At which share of Ge replaced by Si does the maximum zone-centre vibration frequency of Ge2N2O (Imm2) come to 956.0 cm⁻¹, give or take 6.0 cm⁻¹? We answer this with PBE runs in VASP. The available settings are limited to 0, 25, 50, 75 and 100 %, and the answer must be sought among these.

Run 1 at 75 % gives 1021.1 cm⁻¹.

Too high so far. To see which direction helps, a second run at 100 %: 1048.4 cm⁻¹.

Drawing a straight line through the last two points puts the target near 15 %. So next is 25 %: 936.8 cm⁻¹.

The target lies between the results at 25 % and 75 %, so next we tried 50 %, in between. It gives 951.9 cm⁻¹.

That is within the tolerance, so the search stops here after four runs.